Sought here is a crystal among 14 crystals of space group Pmm2 with a formation energy of -2.112 eV/atom, within 0.100 eV/atom. Values come from SevenNet-l3i5 in SevenNet, one candidate at a time.

The mean nearest-neighbour distance of each candidate is known from earlier calculations, as listed below.

| candidate | mean nearest-neighbour distance (Å) |
|---|---|
| Zr2HfTiO8 | 2.04 |
| NbWCN | 2.20 |
| LaNbPb2O6 | 2.10 |
| ZrSn2Pb3O9 | 2.16 |
| TaWCN | 2.21 |
| Al4SbAsP2 | 2.45 |
| AlInAsP | 2.48 |
| Zr2HfGeO8 | 2.02 |
| Sr2ZrTiO6 | 2.13 |
| AlIn3As4 | 2.58 |
| AlCuAg2 | 2.73 |
| Al2In2As3P | 2.50 |
| TiMoC2 | 2.18 |
| ZrHfGe2O8 | 2.07 |

The choice is guided by earlier results for crystals of space group Pmm2: where the mean nearest-neighbour distance is larger, the formation energy is mostly higher too.

For NbWCN, the first candidate, the formation energy is -0.461 eV/atom. With the value too high, Zr2HfGeO8 is tried next for its smaller mean nearest-neighbour distance of 2.02 Å. Result: -2.797 eV/atom. Drawing a straight line through the last two points suggests a mean nearest-neighbour distance of roughly 2.07 Å, so ZrHfGe2O8 (2.07 Å) is next. It gives -2.158 eV/atom. With a result matching -2.112 eV/atom, this crystal is the one looked for. It took three runs.